Goal: find the biaxial strain in the (001) plane at which the volume per atom of HfPdSi (Pnma) reaches 15.538 Å³, within 0.060 Å³. Calculations with r2SCAN in VASP answer this. The settings open to us are limited to -3, -1.5, 0, +1.5 and +3 %.

Run one is at +1.5 % and gives 16.301 Å³. Stretching a crystal usually gives it more volume. With the current value too high, that points to -1.5 %, which gives 15.685 Å³.

The last step went the right way but not far enough, so the next run is at -3 %, further on. It gives 15.401 Å³. The target of 15.538 Å³ is bracketed by -3 % and -1.5 %, adjacent settings whose results both fall outside the tolerance. The nearer one is -3 % (15.401 Å³). By straight-line interpolation the target would be reached at about -2.3 %.